**Search among crystals that contain titanium for a target density of states near the Fermi level**

Using PBEsol in GPAW, calculate the density of states near the Fermi level of 8 crystals that contain titanium one by one until one comes to 1.635 states/eV per atom within 0.020 states/eV per atom.

Mean nearest-neighbour distance for each candidate, from earlier calculations:

| candidate | structure | mean nearest-neighbour distance (Å) |
|---|---|---|
| HfTiB2 | P4/mmm | 2.3277 |
| ZrTi2 | I4/mmm | 2.7973 |
| Ti2Ta3C5 | C2/m | 2.1742 |
| TiTaRe2 | Pmmm | 2.6826 |
| Ti4ZnAs4Se | I4/mmm | 2.4997 |
| HfTiNb2C4 | C2/m | 2.2005 |
| ZrTiSe4 | P4/mmm | 2.7454 |
| Ti2Nb3CN4 | Immm | 2.1465 |

Past results for crystals that contain titanium: where the mean nearest-neighbour distance is larger, the density of states near the Fermi level is mostly higher too. Choosing candidates on that basis.

1. Started with HfTiNb2C4. Its density of states near the Fermi level comes out at 0.315 states/eV per atom.
2. The value is too low, so the next pick has a larger mean nearest-neighbour distance. ZrTiSe4, with 2.7454 Å, gives 0.743 states/eV per atom.
3. Since the last result is too low, tried ZrTi2 (a larger mean nearest-neighbour distance, 2.7973 Å) and got 1.621 states/eV per atom.

Match found: this is the crystal that was looked for. Search closed.